I look for a formation energy of −2.08 eV/atom, within 0.10 eV/atom, among 14 crystals of space group Amm2. The calculations are done with PBE in Quantum ESPRESSO, one crystal at a time. The following table gives the mean atomic mass of the candidates, which is known beforehand.

| candidate | mean atomic mass (u) |
|---|---|
| ZnBe3O4 | 19.6 |
| Ta2Nb3C2N3 | 70.7 |
| Ni2Pt4Ge3 | 124.0 |
| Ti3Co2NiGe3 | 59.8 |
| KMg2Zn2AsO3 | 37.9 |
| TaMoSi2Ge2 | 79.7 |
| Ba3ZrNbSnO9 | 57.3 |
| Ga3InSb4 | 101.4 |
| Rb2PdBiAs | 112.3 |
| Be3CdO4 | 25.4 |
| In3AuAs3P | 99.6 |
| Zr5HfTi4Si6 | 62.2 |
| AlFeBi2O6 | 59.7 |
| CaMgTi4O8 | 27.4 |

Within crystals of space group Amm2, earlier results point to a trend: the mean atomic mass and the formation energy mostly increase together. I choose the next candidate with this in mind. My first choice is Ti3Co2NiGe3, with a result of −0.59 eV/atom. The result is too high. The next candidate should have a lower mean atomic mass, so I take ZnBe3O4, with 19.6 u, and obtain −2.29 eV/atom. Drawing a straight line through the two latest points, I expect the target at a mean atomic mass of about 24.6 u. I take Be3CdO4, at 25.4 u, the nearest one left, and obtain −2.05 eV/atom. That meets the target −2.08 eV/atom within the tolerance, so the search ends with this crystal.